Among 9 crystals with the rock-salt structure, we look for one that reaches a density of states near the Fermi level of 0.12 states/eV per atom, within 0.02 states/eV per atom, calculating each candidate with PW91 in PySCF. A relaxation with PBEsol precedes these calculations and supplies the structures.

The following table shows the mean atomic mass, known in advance for every candidate.

| candidate | mean atomic mass (u) |
|---|---|
| CoS | 45 |
| NbP | 62 |
| GdP | 94 |
| GdAs | 116 |
| TiC | 30 |
| LaS | 85 |
| SmS | 91 |
| NiS | 45 |
| GdN | 86 |

To choose among the candidates, the search uses what earlier results show for crystals with the rock-salt structure, namely that a higher mean atomic mass mostly comes with a lower density of states near the Fermi level.

1. The search starts with TiC, whose density of states near the Fermi level comes out as 0.15 states/eV per atom.
2. A higher mean atomic mass should bring the value down, so we try CoS (45 u) and find 1.02 states/eV per atom.
3. CoS does not follow the rule of thumb: its result lies further from the target, so more than the mean atomic mass matters. Since the value is too high, we choose GdP, with a higher mean atomic mass of 94 u. The calculation gives 0.12 states/eV per atom.

With this result, the search has found the crystal it needs.